Searching crystals that contain titanium for a wanted Young's modulus

The goal is a Young's modulus of 43 GPa, within 9 GPa. The candidates are 11 crystals that contain titanium. We compute them one by one using MACE-MPA-0 in MACE. Earlier calculations already give the volume per atom for each candidate. The table shows them.

```
candidate   structure  volume per atom (Å³)
Ti2CuRh        P4/mmm                  14.7
Hf2Ti2NbN5         Cm                  10.8
Ti3Si3N8          P-6                  12.1
TiSi2          P6_222                  13.9
TiTaCu2Ag        I4mm                  15.3
Ti2ZnAg        P4/mmm                  16.5
Ti4CN3           Pmmm                   9.6
TiNb             Cmmm                  17.6
ZrHfTiGeO8        I-4                  10.9
TiO2         I4_1/amd                  11.8
TiCo2SnO6          R3                  11.3
```

For crystals that contain titanium, a larger volume per atom mostly goes with a lower Young's modulus. That is what earlier results show. So it guides which candidate we pick.

First up is Ti2CuRh, which gives 72 GPa.

The value is above the target. Next comes a crystal with a larger volume per atom: TiTaCu2Ag, at 15.3 Å³. Its result is 105 GPa.

The result for TiTaCu2Ag moved away from the target. That goes against the rule of thumb. So the volume per atom is not all that matters. The next candidate, Ti2ZnAg, has a larger volume per atom of 16.5 Å³, since the last result was too high. It gives 115 GPa.

The rule of thumb fails for Ti2ZnAg. Its result is further from the target. The volume per atom is only part of the picture. To bring the value down, we go to a larger volume per atom. The candidate TiNb, at 17.6 Å³, gives 43 GPa.

That result falls inside the tolerance. The search ends here with this crystal, after four runs.